At which pressure does the lattice parameter a of Pb2TeSe (P4/mmm) reach 4.5450 Å, within 0.0050 Å? We answer this with PBE calculations in CP2K. The choice is limited to 0, 1, 2 and 3 GPa. A run at a setting in between is not possible.

At 1 GPa, the first run gives 4.5137 Å. With the value too low, and knowing that pressure usually shortens the lattice parameters, we choose 0 GPa. This run gives 4.5479 Å. The value matches 4.5450 Å within the tolerance, and no further run is needed. If we interpolate between the runs, we get 4.5450 Å exactly at about 0.08 GPa.